## Finding the share of Bi replaced by As at which AlGaBi2 (P-4m2) reaches a target volume per atom

Calculations with PBEsol in GPAW were used to determine the share of Bi replaced by As at which AlGaBi2 (P-4m2) attains a volume per atom of 28.514 Å³, within 0.500 Å³. Within this study, runs can be made at 0, 25, 50, 75 and 100 % and at no other setting.

Starting from 50 %, we obtain 27.003 Å³. Being too low, the result alone does not indicate the way to go, so we tried 0 % next and obtained 31.818 Å³. From a straight line through the two most recent points, the target lies at roughly 34 %. At 25 %, the closest setting available, we obtain 29.338 Å³. No setting reached the target of 28.514 Å³. The neighbouring settings 25 % and 50 % bracket it, but neither result lies within the tolerance. The closest is 25 %, with 29.338 Å³, and linear interpolation between the two results places the target at about 34 %.